Finding the strain along [1-100] under uniaxial stress that gives Li2MnN2 (P-3m1) its wanted band gap

For Li2MnN2 (P-3m1), we search for the strain along [1-100] under uniaxial stress that brings the band gap to 0.38 eV, within 0.01 eV. Each run uses PBEsol in CP2K 2026.2. The crystal structures come from an earlier relaxation with r2SCAN. Only the settings -1.5, -0.75, 0, +0.75 and +1.5 % are available for a run, and the search stays within them.

The search begins at 0 %, which gives 0.45 eV. Too high, and with only one run we cannot yet choose a direction. At +1.5 %, the second run yields 0.48 eV. We reverse direction, because the last step increased the distance to the target. At −0.75 % we get 0.42 eV. Drawing a straight line through the last two results, we expect the target at about −2.25 %. The closest setting we can use is −1.5 %, which yields 0.38 eV. The search ends here, since the result matches 0.38 eV within the tolerance.

The table below lists every run described above, in the order in which we make them.

<table>
<tr><th>strain (%)</th><th>band gap (eV)</th></tr>
<tr><td>0</td><td>0.45</td></tr>
<tr><td>1.5</td><td>0.48</td></tr>
<tr><td>−0.75</td><td>0.42</td></tr>
<tr><td>−1.5</td><td>0.38</td></tr>
</table>